Here we search among 10 crystals of space group P4/mmm for one with a maximum zone-centre phonon frequency without LO shift of 464 cm⁻¹, within 20 cm⁻¹. Each candidate is calculated in turn with r2SCAN in VASP 6.6.1.

For each candidate, the mean nearest-neighbour distance is available from previous calculations and is listed below.

```
candidate  mean nearest-neighbour distance (Å)
MnSi2                                    2.331
TiIn                                     2.982
TiVCN                                    2.089
NiRuGe2                                  2.559
GaAlN2                                   2.067
NiRuSi4                                  2.352
Zr2CN                                    2.323
CsMg4P3                                  2.714
HfTaB2                                   2.344
HgPd                                     2.873
```

For crystals of space group P4/mmm, earlier results suggest that the maximum zone-centre phonon frequency without LO shift is mostly lower where the mean nearest-neighbour distance is larger. We let this guide the search.

For the first candidate, NiRuGe2, the calculation gives 258 cm⁻¹.

The result is below the target, so we pick a crystal with a smaller mean nearest-neighbour distance. Zr2CN, at 2.323 Å, gives 512 cm⁻¹.

The straight line through the last two results meets the target at a mean nearest-neighbour distance of about 2.368 Å, so NiRuSi4, with 2.352 Å, comes next. It gives 396 cm⁻¹.

To bring the result up, we choose MnSi2, whose mean nearest-neighbour distance is smaller at 2.331 Å. The calculation gives 473 cm⁻¹.

This is the crystal we were looking for, and the search ends here.